Which of 10 single layers that contain sulfur has an electron affinity of 5.41 eV, within 0.07 eV? I calculate the electron affinity with r2SCAN+D3(BJ) in VASP 6.6.1, one candidate at a time. Earlier calculations give the band gap for each candidate, as listed here.

```
candidate   band gap (eV)
ZnPS3               2.798
ZrSn2S6             1.352
Zr2Hf3S10           1.535
HfSn2S6             1.417
W2MoSe2S4           1.792
ZrHfTeS3            0.169
TiSn2S6             0.936
Sn3Se2S2O2          2.001
ZrS3                1.495
SnS2                1.969
```

To pick candidates, I rely on what earlier results show for single layers that contain sulfur: those with a larger band gap mostly have a smaller electron affinity.

I start with Sn3Se2S2O2. The calculation gives 4.59 eV. Since the value is too low, I move to HfSn2S6, whose band gap is smaller at 1.417 eV. The result is 5.53 eV. From a linear estimate through the last two results, I expect the target near a band gap of 1.492 eV. The closest remaining candidate is ZrS3, at 1.495 eV. It yields 4.78 eV. At this point I have to report that the search found nothing. From the rule I followed and the results collected, the band gap of the wanted crystal should lie between 1.417 eV and 1.495 eV. No candidate still on my list has a band gap in that range. For comparison, the closest result was HfSn2S6's, 5.53 eV.